Find the share of Nb replaced by V that brings the lattice parameter c of Nb2O5 (C2/c) to 5.5748 Å within 0.0009 Å. Calculations use HSE06 in the unnamed plane-wave code. The available settings are 0, 5, 8.33 and 12.5 %. Runs cannot be performed anywhere else.

The first run, at 12.5 %, gives 5.5592 Å. Since the first run was already at an end of the range and came out too low, all remaining settings lie on one side. 5 % is next and gives 5.5730 Å. The last step went the right way but not far enough, so we go on to 0 %. It gives 5.5774 Å. The target of 5.5748 Å falls between the results for 0 % and 5 %, which are adjacent settings, yet neither result is within the tolerance. We therefore report the closest, 5 %, at 5.5730 Å. Linear interpolation between the two places the target at roughly 3.0 %.

For reference, all of the runs are set out below in the order in which they were made.

\begin{tabular}{lr}
\hline
share replaced (\%) & c (Å) \\
\hline
12.5 & 5.5592 \\
5 & 5.5730 \\
0 & 5.5774 \\
\hline
\end{tabular}